Finding the pressure at which ZnIn2SnO6 (P-6m2) reaches a set lattice parameter c

Using r2SCAN in VASP, runs at several settings of pressure are made until the lattice parameter c of ZnIn2SnO6 (P-6m2) lies within 0.020 Å of 11.689 Å. Runs can be done only at 0, 5, 10 and 15 GPa.

To begin, 15 GPa is tried, giving 11.415 Å. The value so far is too low. Since pressure usually shortens the lattice parameters, the next setting is 5 GPa, which gives 11.687 Å. The search therefore ends here, after two runs, with a result close enough to 11.689 Å.